## Tuning the volume per atom of BeSe (zinc blende) by strain along [111] under uniaxial stress

The question addressed here is what strain along [111] under uniaxial stress gives BeSe (zinc blende) a volume per atom of 16.40 Å³, allowing a deviation of 0.02 Å³. It is answered by calculations with LDA in GPAW 26.7.0. Only the following settings can be computed: -1.5, -0.75, 0, +0.75 and +1.5 %.

The search begins at 0 %, where the result is 16.47 Å³. The result up to this point is too high. Given that stretching a crystal usually gives it more volume, the setting −1.5 % is taken next, and it gives 16.31 Å³. The last two runs, joined by a straight line, point to approximately −0.66 %. At −0.75 %, the closest available setting, the value is 16.39 Å³. The value 16.39 Å³ obtained at −0.75 % satisfies the target, so no further runs are required.